### Finding the biaxial strain in the (11-20) plane that gives LiNbO3 (R-3c) a chosen band gap

The question is which biaxial strain in the (11-20) plane brings the band gap of LiNbO3 (R-3c) to 5.06 eV, within 0.01 eV. Calculations with PBE0@PBE in GPAW 26.7.0 answer it. All crystal structures come from an earlier relaxation with PBE. The available settings are 0, +0.5, +1 and +1.5 %. No others can be run.

The first run, at 0 %, gives 5.12 eV.

The first setting lay at the edge of the range. The resulting value was too high. The search could only continue in one direction. It continued with +1 %. The value there is 5.06 eV.

This is within the tolerance. The search ends.